Among 14 crystals of four elements, we look for one whose maximum zone-centre phonon frequency without LO shift comes to 144.3 cm⁻¹, allowing 20.0 cm⁻¹ either way. We calculate the maximum zone-centre phonon frequency without LO shift with r2SCAN+rVV10 in the unnamed code, one crystal at a time. Here are the candidates together with their volumes per atom, taken from earlier calculations.

```
candidate   structure  volume per atom (Å³)
LaBiTe2O       P4/nmm                29.035
ZnSiGe2O5        P3m1                12.672
MgZrGe2O5        P3m1                15.102
TaAlPb2O6       Fm-3m                11.972
ZrTiPb2O6        I4mm                13.381
Ba2ZrGeO6        Amm2                13.695
La2HfPbO6         R-3                15.934
Ba2ZrTiO6        Amm2                13.930
WMoTeS3        P2_1/m                20.180
Pb3BPO3      P6_3/mmc                17.958
WSnTeS3        P2_1/m                23.276
RbPb2AsBr2      P-6m2                32.886
Mg2ZrTiO6      P4/mmm                12.260
TaInSn2O6      P4/mmm                13.550
```

When we choose among the candidates, a pattern from earlier results helps. In crystals of four elements, those with a larger volume per atom mostly have a lower maximum zone-centre phonon frequency without LO shift.

1. The first candidate is LaBiTe2O. Its maximum zone-centre phonon frequency without LO shift comes out as 421.5 cm⁻¹.
2. The result is above the target. Moving to a larger volume per atom leads to RbPb2AsBr2, whose volume per atom is 32.886 Å³. The calculation gives 150.0 cm⁻¹.

We can stop here: this crystal meets the target of 144.3 cm⁻¹.